**Crystals that contain tungsten with a prescribed effective electron mass**

Calculations with r2SCAN in VASP, done one candidate at a time, are used to find which of 8 crystals that contain tungsten has an effective electron mass of 0.833 mₑ within 0.050 mₑ. From earlier calculations, the band gap of every candidate is already known:

```
candidate  structure  band gap (eV)
Ba3WO6           R-3           3.42
Hf2WMoO10         Pm           1.23
Ca3WO6           R-3           3.77
WMoO6           C2/m           0.64
Sr3WO6           R-3           3.65
WSeO6            R-3           1.77
Ba3WS6         Fm-3m           0.30
Sr2ZnWO6       Fm-3m           3.26
```

In earlier results for crystals that contain tungsten, crystals whose band gap is larger mostly had a larger effective electron mass. The search follows this rule within the family.

For Sr3WO6, the first candidate, the calculation gives 1.361 mₑ.

With the result too high, WSeO6 is chosen for its smaller band gap of 1.77 eV. It returns 0.829 mₑ.

This is the crystal the search was looking for, found after two runs.